One at a time, 9 crystals of four elements are calculated with PBEsol+U in SIESTA until one reaches a minimum direct gap of 1.48 eV, within 0.08 eV. All calculations use structures previously relaxed with LDA. For guidance, the mean atomic mass of each candidate is given here.

```
candidate,mean atomic mass (u)
CaTiSeO2 (Pmm2),40
SrTiSeO2 (Pmm2),49
Li2TaNbO6 (R3),38
Sr2HfTiO6 (I4/m),50
Zr2HfTiO8 (Pmm2),45
Li2TaSbO6 (R3),41
InPb2SbO6 (P4/mmm),75
Li2TaVO6 (R3),34
NbInPb2O6 (P4/mmm),72
```

Within crystals of four elements, earlier results indicate that the minimum direct gap is mostly smaller where the mean atomic mass is higher. This guides which candidate comes next.

1. For Li2TaNbO6, the first candidate, the minimum direct gap comes out as 3.51 eV.
2. This is too high, so the next candidate has a higher mean atomic mass: NbInPb2O6, at 72 u. It gives 1.57 eV.
3. By a linear estimate from the last two results, the target lies near a mean atomic mass of 74 u. The closest candidate left is InPb2SbO6 (75 u), which yields 1.46 eV.

That matches the target of 1.48 eV, so this is the crystal sought. The search ends after three runs.